### Searching among crystals of space group Cm for a crystal with a chosen volume per atom

Among 15 crystals of space group Cm, one with a volume per atom of 30.179 Å³ within 0.700 Å³ is sought. The calculations use PET-OMat-S in UPET, one candidate at a time. The mean atomic mass is already known for each candidate and is listed below.

```
candidate     mean atomic mass (u)
Ba3SrPb4                     166.1
Ni7PdSi8                      46.4
Si6GeSn2C3                    42.9
MnSnSbAsO8                    41.5
GaSb2AsP2                     75.0
TiMoH                         48.3
Ge2PbTe2Se                   114.4
ZnBe2CdTeSe3                  70.0
Li4SiGeO6                     18.7
Ta4Nb4P3C5                    78.0
Ta5NbW6                      175.1
Si4Ge7Sn                      61.6
Hf3W3C5                      104.3
Si3GeSn4                      79.0
Si2GeC                        35.2
```

Earlier results for crystals of space group Cm show that those with a higher mean atomic mass mostly have a larger volume per atom. This guides the choice among the candidates.

1. Starting with TiMoH, the calculation gives 11.488 Å³.
2. Since the result is too low, Ge2PbTe2Se is chosen next for its higher mean atomic mass of 114.4 u, and it gives 29.698 Å³.

This crystal is the one that was looked for, and the search ends here.